Finding the share of Rh replaced by Au that gives MgRh (CsCl type) a target density

The question addressed here is what share of Rh replaced by Au gives MgRh (CsCl type) a density of 9.08 g/cm³, to within 0.20 g/cm³. Each step is a calculation with r2SCAN, carried out in VASP. The available settings are limited to 0, 25, 50, 75 and 100 %.

Starting at 25 %, the value obtained is 8.24 g/cm³. Being too low, the first result leaves the direction open. A second run at 0 % returns 7.17 g/cm³.

From a linear estimate the target should lie at roughly 45 %. The run is made at 50 %, the closest available setting, and returns 9.16 g/cm³. That lies close enough to 9.08 g/cm³, and the search stops after three runs.